The question here is at which biaxial strain in the (001) plane the volume per atom of Al2AsP (Pmn2_1) reaches 21.589 Å³, within 0.050 Å³. We answer it with GFN1-xTB calculations in tblite. The available settings for this search are -0.8, 0, +0.8 and +1.6 %, so the answer has to be taken from these alone.

The first run, at 0 %, gives 21.431 Å³. Because stretching a crystal usually gives it more volume, a result that is too low tells us which side of the range to try next. We therefore choose +0.8 % and obtain 21.687 Å³. The search ends without a setting inside the tolerance. The target of 21.589 Å³ falls between the results for 0 % and +0.8 %, which are adjacent among the available settings, yet both miss it. +0.8 % comes closest, with 21.687 Å³. Interpolating linearly between the two gives an estimate of about +0.49 %.